# Crystals that contain germanium: finding a match for a target longitudinal speed of sound

We're looking among 10 crystals that contain germanium for one with a longitudinal speed of sound of 3.16 km/s, to within 0.10 km/s. We work through them one by one, using MACE-MPA-0 in MACE. From earlier calculations we already know the volume per atom for every candidate. The table lists them.

| candidate | structure | volume per atom (Å³) |
|---|---|---|
| PtRu3Si3Ge | Pm | 14.43 |
| Cu2GeTe3 | Cm | 27.96 |
| Au2GeO2 | C2/c | 16.38 |
| ZrCoSi2Ge2 | R3m | 16.49 |
| Ti3Co3SiGe2 | P-62m | 13.49 |
| Zr6NbGeO16 | C2 | 11.47 |
| GeSb7 | R3m | 31.31 |
| Ta12Ga3Ge | Fm-3 | 16.67 |
| Ti4Pt4SiGe3 | P-43m | 17.75 |
| Ga4SiGeS2 | I-4 | 22.26 |

Looking at earlier results for crystals that contain germanium, we see that a larger volume per atom usually comes with a lower longitudinal speed of sound. That tells us where to look.

The first candidate is PtRu3Si3Ge, which gives 5.81 km/s.

Too high. Next is Cu2GeTe3, whose volume per atom is larger at 27.96 Å³, and it gives 3.22 km/s.

This one meets the target of 3.16 km/s within the tolerance, which makes it the crystal we were after.